The aim was to find the share of S replaced by O at which the formation energy of NaBiS2 (I4_1/amd) reached -0.9307 eV/atom, within 0.0300 eV/atom. This was answered with PBE calculations in VASP 6.6.1. No runs were possible between or beyond the listed settings, which were 0, 25, 50, 75 and 100 %.

A first run at 100 % gave -1.3433 eV/atom.

After the first run at an extreme setting gave a value that was too low, the search was limited to settings on one side. The result for 50 % was -0.9135 eV/atom. That met the target of -0.9307 eV/atom within the tolerance, so the search stopped.